Which of the crystals that contain fluorine has the wanted mean nearest-neighbour distance

Which of 13 crystals that contain fluorine comes to a mean nearest-neighbour distance of 2.5511 Å, within 0.0200 Å, is found by calculating the candidates one after another with SevenNet-l3i5 in SevenNet. We already know the mean atomic mass of all candidates. The table lists it.

<table>
<tr><th>candidate</th><th>mean atomic mass (u)</th></tr>
<tr><td>K2TiAgF6 (Fm-3m)</td><td>34.8</td></tr>
<tr><td>CaCdF4 (C2/m)</td><td>38.1</td></tr>
<tr><td>Na3HF2 (C2/m)</td><td>18.0</td></tr>
<tr><td>Tl3IrF6 (Fm-3m)</td><td>91.9</td></tr>
<tr><td>ZrHfN2F2 (P-4m2)</td><td>56.0</td></tr>
<tr><td>K2OsBrF5 (I4mm)</td><td>49.3</td></tr>
<tr><td>NaMgF3 (Pnma)</td><td>20.9</td></tr>
<tr><td>Li4CuF5 (I4/mmm)</td><td>18.6</td></tr>
<tr><td>GaCuF4 (Cmmm)</td><td>34.9</td></tr>
<tr><td>AuPbOF (P4/nmm)</td><td>109.8</td></tr>
<tr><td>TiTl3F6 (Fm-3m)</td><td>77.5</td></tr>
<tr><td>TlSnF3 (cubic perovskite)</td><td>76.0</td></tr>
<tr><td>Na2CuF4 (P2_1/c)</td><td>26.5</td></tr>
</table>

In earlier results for crystals that contain fluorine, the mean atomic mass and the mean nearest-neighbour distance have mostly risen together, so that a higher mean atomic mass meant a larger mean nearest-neighbour distance. The search follows this trend. First in line is ZrHfN2F2, with a result of 2.2144 Å. Since the value falls short, the search moves to AuPbOF, whose mean atomic mass of 109.8 u is higher. It gives 2.5577 Å. The value now falls within the accepted range around the target, so this is the crystal the search was after.